Finding the biaxial strain in the (001) plane that gives Ga2AsP (P-4m2) the wanted maximum zone-centre phonon frequency without LO shift

The question was at which biaxial strain in the (001) plane the maximum zone-centre phonon frequency without LO shift of Ga2AsP (P-4m2) comes to 349.55 cm⁻¹, within 0.90 cm⁻¹. I answered it by calculations with PBE in GPAW. Please keep in mind that the runs are restricted to -3, -2, -1 and 0 %.

At -3 %, the first calculation gave 355.48 cm⁻¹.

With the extreme setting of the first run giving too high a result, every remaining candidate lay on a single side of it. Of these, -2 % was tried next, and the calculation returned 349.68 cm⁻¹. As this is within the tolerance, no further runs were needed. The search took two runs in total.